### The biaxial strain in the (010) plane required for a prescribed volume per atom in ZrTi2PdSi4 (Pm)

I ask at which biaxial strain in the (010) plane the volume per atom of ZrTi2PdSi4 (Pm) reaches 15.48 Å³, within 0.01 Å³, and answer this with PBEsol calculations in VASP 6.6.1. For this question I was limited to 0, +0.5, +1 and +1.5 %.

My first run, at 0 %, gives 15.24 Å³. At this point my result was too low. It is known that stretching a crystal usually gives it more volume, so the next setting I chose was +0.5 %, and it yielded 15.32 Å³. A linear estimate from the last two points gives about +1.50 %. I therefore run at +1.5 %, the nearest available setting, and get 15.48 Å³. This matches the target of 15.48 Å³ within the tolerance, so I stopped the search after three runs.